We want the strain along [001] under uniaxial stress that brings the band gap of GeSe (Pnma) to 0.415 eV, with a tolerance of 0.004 eV. To find it, we run calculations with LDA in FLEUR at several settings. All crystal structures were first relaxed with rev-vdW-DF2, and the calculations were then done on those structures. Only the settings -4.5, -3, -1.5 and 0 % are open to us, so we work with these.

At 0 %, the first calculation gives 0.568 eV. We began at one end of the range and got a value above the target. The search can only continue in one direction now. Trying −3 % gives 0.426 eV.

Since the last change went the right way but not far enough, the next setting is −4.5 %. It gives 0.416 eV. This is within the tolerance, so the search ends here.